For Ni4Si3Ge (Amm2), we search for the biaxial strain in the (001) plane that brings the density to 6.834 g/cm³, allowing a deviation of 0.010 g/cm³. All runs use r2SCAN in VASP 6.6.1. Only the following settings are available for runs: -0.75, 0, +0.75 and +1.5 %.

The first run, at 0 %, gives 6.905 g/cm³. At this stage the value is too high. Physics helps with the next step: stretching a crystal usually lowers its density. We therefore choose +0.75 %, which gives 6.831 g/cm³. We have reached the target of 6.834 g/cm³ within the tolerance, which ends the search.